Target: a mean nearest-neighbour distance of 2.484 Å (tolerance 0.001 Å) for MoSeS (single layer), adjusted through the biaxial strain in its plane. Method: vdW-DF-cx, SIESTA. Within this data set, the setting takes the values 0, +1, +2 and +3 % only.

The search starts at 0 %, with a result of 2.461 Å. The value obtained so far is too low, and stretching a crystal usually moves its atoms apart. The search therefore moved to +1 %, where the result is 2.468 Å. A straight line through the last two runs reaches the target at about +3.3 %. The nearest available setting is +3 %, which gives 2.484 Å. The result agrees with the target of 2.484 Å within the tolerance, so no further runs were made.